### Finding the biaxial strain in the (100) plane that gives MnCo4Ni3 (P-4m2) a chosen density

The question for MnCo4Ni3 (P-4m2) is at which biaxial strain in the (100) plane its density reaches 9.025 g/cm³, within 0.020 g/cm³. We answer it with PET-OMat-S calculations in UPET. We cannot choose the setting freely, because runs are possible only at -3, -1.5, 0, +1.5 and +3 %.

We start at 0 % and obtain 8.752 g/cm³. As stretching a crystal usually lowers its density, and the present value is too low, the search moves towards -3 %. With this setting we obtain 9.024 g/cm³. Since this lies within the tolerance, no further runs are needed. In total the search took two runs.